Using SIESTA with vdW-DF-cx, candidates from 8 crystals that contain oxygen are calculated one by one until one has a density of 6.07 g/cm³ within 0.08 g/cm³.

For guidance, the known mean atomic mass of each candidate appears in the following table.

```
candidate,structure,mean atomic mass (u)
Ca2Zn5O7,R3m,37
TaNbO5,P2_1/m,51
ZrO2,I4_1/amd,41
ZrTiSi2O8,Pmm2,27
HfSnPb2O6,Pmm2,81
LaYO3,P3m1,55
Ba3ZrSn2O9,Cmmm,59
HfMnBr2O2,Pmm2,71
```

The choice is guided by earlier results for crystals that contain oxygen: where the mean atomic mass is higher, the density is mostly higher too.

1. Starting with HfSnPb2O6 gives 9.45 g/cm³.
2. That is too high, so a crystal with a lower mean atomic mass is next: TaNbO5, whose mean atomic mass is 51 u. It gives 6.02 g/cm³.

Target reached: TaNbO5 gives 6.02 g/cm³, close enough to 6.07 g/cm³, after two runs in all.